Here's the question. At what pressure does the volume per atom of MoP (WC type) reach 13.824 Å³, within 0.040 Å³? We answer it with PET-OMAD-S calculations in UPET 0.3.1. We can't pick any setting we like. We can run at 0, 4, 8 and 16 GPa, and only there.

Start with 0 GPa. It comes out at 14.073 Å³.

So far the value is too high. We know that pressure lowers the volume per atom. So the next setting is 8 GPa. It gives 13.589 Å³.

A linear estimate from the last two runs says about 4.1 GPa. Closest available is 4 GPa. It gives 13.819 Å³.

That is within the tolerance. We stop here.